Crystals that contain hydrogen with a specified density

Among 12 crystals that contain hydrogen, a crystal is sought whose density is 4.509 g/cm³ ± 0.200 g/cm³. Candidates are calculated one by one with rev-vdW-DF2 in Quantum ESPRESSO.

For every candidate the mean atomic mass is available in advance:

```
candidate,mean atomic mass (u)
TlAuH4 (Cmmm),67.6
CdH2O2 (P-3m1),29.3
CuBiH4 (Cmmm),46.1
Si3H (P-3m1),21.3
PdAs6H12O4 (C2/m),27.5
BaGeH4 (P4/nmm),35.7
PdP6H12O4 (C2/m),16.0
HS (zinc blende),16.5
CaInH2N (P-6m2),34.2
SnH4N2F2 (C2/m),21.0
HBr (rock salt),40.5
CoSnH3 (Cmcm),36.1
```

Rule from earlier results, limited to crystals that contain hydrogen: a higher mean atomic mass mostly goes with a higher density. This rule guides the choice. Starting with CaInH2N, the calculated density is 2.794 g/cm³. Too low. Next: CuBiH4, with a higher mean atomic mass (46.1 u). Result: 6.798 g/cm³. From a straight line through the two latest results, the mean atomic mass sought is about 39.3 u, so HBr, whose mean atomic mass of 40.5 u is nearest among those remaining, is calculated next. It gives 4.697 g/cm³. HBr meets the target with 4.697 g/cm³.